**Adjustment of the band gap of Ge (P4_32_12) by thickness of a hydrogen-capped film with (001) faces**

The aim is to determine the thickness of a hydrogen-capped film with (001) faces for which Ge (P4_32_12) attains a band gap of 3.5 eV, within a tolerance of 0.1 eV. The calculations are carried out in GPAW with HSE06@PBE. The calculations start from structures that had already been relaxed at the PBE level. Calculations are available only at the following settings: 3.6, 5.3, 7.1 and 8.9 Å.

Starting at 8.9 Å, the value obtained is 1.8 eV. At the extreme setting used first, the value was too low. This leaves only the settings on one side to be tried. The run at 7.1 Å gives 2.0 eV. The change went the right way but fell short of the target. The setting is therefore moved further, to 5.3 Å, where the result is 2.5 eV. Although the last step brought the value closer to the target, it was insufficient, and a run at 3.6 Å, further along, follows. It yields 3.5 eV. The result is within the tolerance, so no further run is needed. In total, four runs were made.